Locating the biaxial strain in the (100) plane that yields a desired mean nearest-neighbour distance for Al2CoNi (P4/mmm)

We determine the biaxial strain in the (100) plane at which Al2CoNi (P4/mmm) attains a mean nearest-neighbour distance of 2.4786 Å to within 0.0010 Å, using EAM in LAMMPS. Calculations are available only at -1.2, 0, +1.2 and +2.4 %.

A first calculation at 0 % returns 2.4579 Å. +2.4 % is chosen next because the value is too low and stretching a crystal usually moves its atoms apart. This run gives 2.4784 Å. This value falls inside the tolerance, which concludes the search.